The task is to find the biaxial strain in its plane at which ZrHfSnSe6 (single layer) has a band gap of 0.543 eV, within 0.010 eV. For this, calculations are made with PBEsol in GPAW. Runs are restricted to a fixed set of settings, namely 0, +1.5, +3 and +4.5 %.

A value of 0.393 eV is found in the first run, which is made at 0 %.

The search was started at an extreme setting, and the result came out too low. Only one direction is left open. With +3 %, the next run yields 0.546 eV.

The target is therefore met within the tolerance, and the search ends here after two runs.

By interpolation between the runs, a value of exactly 0.543 eV is expected at about +2.94 %.